The question addressed here is which of 9 single layers reaches an electron affinity of 5.702 eV, allowing a deviation of 0.070 eV. Candidates were calculated singly with RPBE in GPAW 26.7.0. The mean nearest-neighbour distance of each candidate is known from earlier calculations and is listed in the table below.

| candidate | mean nearest-neighbour distance (Å) |
|---|---|
| CoCl2 | 2.481 |
| Ga3P2N | 2.039 |
| TiS2 | 2.449 |
| BP | 1.867 |
| GaClO | 2.342 |
| BN | 1.457 |
| BAs | 1.969 |
| VTe2 | 2.742 |
| BSb | 2.163 |

Among single layers, a larger mean nearest-neighbour distance has in earlier results mostly gone together with a larger electron affinity, and the search makes use of this. The value obtained for Ga3P2N, the starting candidate, is 4.091 eV. The value lies below the target. TiS2, whose mean nearest-neighbour distance is larger at 2.449 Å, is therefore calculated next and gives 5.642 eV. Since the value is within the tolerance, this crystal is identified as the one sought, and no further candidates need to be examined.